Which strain along [110] under uniaxial stress gives HfCo2Si (P4/mmm) a volume per atom of 12.440 Å³, within 0.004 Å³? Calculations with PBEsol in VASP settle this. We can run the calculations only at -1, -0.5, 0, +0.5 and +1 %.

The first run, at 0 %, gives 12.465 Å³. With the value too high, we turn to −0.5 %, because stretching a crystal usually gives it more volume. This run gives 12.443 Å³. That is within the tolerance, so no further runs are needed.